In this exercise, the pressure is varied until the density of AgIrW2 (Pmm2) lies within 0.04 g/cm³ of 17.83 g/cm³. The density is calculated with PBE in SIESTA. For this exercise, the available settings are limited to 0, 3, 6 and 12 GPa.

The search begins at 0 GPa, which gives 17.65 g/cm³. So far the result is too low, and it is known that pressure raises the density. The search therefore continues with 6 GPa and obtains 18.04 g/cm³. Next, a linear estimate from the last two runs gives about 2.8 GPa, so the run is made at 3 GPa. It gives 17.85 g/cm³. With this, the result is within the tolerance and we stop after three runs.